Locating a wanted Young's modulus among crystals that contain lead

Among 13 crystals that contain lead, the search is for a crystal with a Young's modulus of 103 GPa, within 4 GPa, and the candidates are taken one by one and calculated with MACE-MPA-0 using MACE. For each of the candidates, the formation energy is known from previous calculations, as summarised in the table that follows.

```
candidate      structure  formation energy (eV/atom)
Ge2SnPbSe4        P4/mmm                      -0.306
Ge3Sn7Pb2           P3m1                       0.098
Sn2Pb3Se4S           R3m                      -0.510
Ba2Zr3PbO9        P4/mmm                      -3.100
Ba2PbBiO6           C2/m                      -1.924
LiTbPb      half-Heusler                      -0.319
Si3Pb3N8             P-6                       0.027
PbGeO3               R32                      -1.341
K2Si2Pb2O7           P-3                      -2.273
SnPb2Te4            Ama2                      -0.273
Rh3Pb2Te2           R-3m                      -0.226
ZrPb2O6            P-3m1                      -1.726
GeSnPb2            P-4m2                       0.231
```

Previous results for crystals that contain lead suggest an opposing trend: where the formation energy is higher, the Young's modulus is mostly lower, and the search draws on this.

Starting with Ge3Sn7Pb2, the calculation gives a Young's modulus of 28 GPa.

With the value too low, the next choice is PbGeO3, which has a lower formation energy of -1.341 eV/atom and gives 100 GPa.

With this result, the crystal in question is identified as the one that was sought, after two runs in total.